Among 11 crystals of space group C2/c, the one sought has a formation energy of −1.47 eV/atom, allowing 0.04 eV/atom. Its formation energy is obtained candidate by candidate with PBE in VASP.

Earlier calculations give the volume per atom of each candidate, as listed below.

| candidate | volume per atom (Å³) |
|---|---|
| NiP2 | 14.9 |
| BaCuAgO2 | 18.3 |
| Cd2As3I | 28.1 |
| KCoS2 | 23.8 |
| LaMn2Pt2As6 | 19.2 |
| Ag3PO4 | 14.5 |
| YTaO4 | 12.6 |
| PdP2 | 17.1 |
| HfTiVN3 | 10.2 |
| Y2InN3 | 14.2 |
| PtP2 | 17.1 |

For crystals of space group C2/c, earlier results show that the formation energy is mostly higher where the volume per atom is larger. This rule guides which candidate comes next.

1. The first candidate is BaCuAgO2, with a formation energy of −1.25 eV/atom.
2. With the result too high, PdP2 is chosen for its smaller volume per atom of 17.1 Å³. It returns −0.46 eV/atom.
3. The result for PdP2 moved away from the target, against the rule of thumb, so the volume per atom is not all that counts. Since the result exceeds the target, HfTiVN3 follows, its volume per atom being smaller at 10.2 Å³. The result is −1.47 eV/atom.

With this result, the crystal sought has been found, and the search stops after three runs.